This entry determines, by calculations with PET-OMat-S in UPET 0.3.1, the share of C replaced by Si that brings the volume per atom of C (diamond) to 12.57 Å³ within 0.70 Å³. Only the settings 0, 37.5, 62.5, 87.5 and 100 % may be used for the runs.

Starting at 0 %, one obtains 5.71 Å³. The search began at the end of the range. That first value was too low. So the remaining settings all lie on one side. Next comes 37.5 %, which gives 9.28 Å³. Linear estimation from the last two runs suggests 72 %. Taking the nearest available setting, 62.5 %, one obtains 12.71 Å³. The result meets the target within the tolerance, and the search stops here, after three runs.